Calculations with SevenNet-0 in SevenNet are used to find, among 11 crystals of space group Pmm2, a crystal whose Debye temperature equals 257.54 K to within 10.00 K. Only one candidate is calculated at a time.

The following table lists the mean nearest-neighbour distance of the candidates as determined in earlier calculations.

| candidate | mean nearest-neighbour distance (Å) |
|---|---|
| In2AsP | 2.601 |
| ZrMoN2 | 2.228 |
| HfMoN2 | 2.214 |
| HfTiW2Si4 | 2.593 |
| Si5Ge6Sn | 2.439 |
| AgAuPt2 | 2.817 |
| Fe2Co2Ni3Pt | 2.495 |
| TiMoN2 | 2.151 |
| Cu2AgAu | 2.706 |
| TiSnPb2O6 | 2.071 |
| MnNi2Pt | 2.523 |

In earlier results for crystals of space group Pmm2, the mean nearest-neighbour distance and the Debye temperature mostly change in opposite directions. This relation, limited to crystals of space group Pmm2, served as a guide in the search.

1. For Cu2AgAu, the first candidate, the Debye temperature is calculated to be 200.12 K.
2. With the result below the target, In2AsP is selected next for its smaller mean nearest-neighbour distance of 2.601 Å. This yields 232.34 K.
3. A linear estimate from the two most recent results points to a mean nearest-neighbour distance of about 2.519 Å. The nearest remaining candidate is MnNi2Pt, with 2.523 Å, for which 252.60 K is obtained.

This crystal is thus the one sought, and no further candidates were calculated. In total, three runs were made.